For ZnS (P6_3mc), the aim is to find the share of Zn replaced by Cd at which the mean nearest-neighbour distance comes to 2.350 Å within 0.010 Å. Calculations with PBEsol, carried out in VASP 6.6.1, settle the matter. At our disposal are runs at the settings 0, 37.5, 62.5, 87.5 and 100 % and at no others, and it is within this set that the answer has to be found.

Starting at 0 %, one obtains 2.320 Å. Since the first run used a boundary setting and fell short of the target, there was no choice about the direction in which to proceed. The following run, with 37.5 %, gave 2.356 Å. This lies within the tolerance, and the search ends here.